The target is a mean nearest-neighbour distance of 1.7767 Å for Li2MnSiO4 (I-42m), with a tolerance of 0.0005 Å. The setting varied is biaxial strain in the (100) plane, and each point is calculated with PBEsol in VASP. Runs are restricted to -1, -0.5, 0, +0.5 and +1 %, with no intermediate settings possible.

A first calculation at 0 % returns 1.7745 Å. The value so far is too low. Since stretching a crystal usually moves its atoms apart, the next run uses +0.5 %, which gives 1.7770 Å. This is within the tolerance, so the search ends after two runs.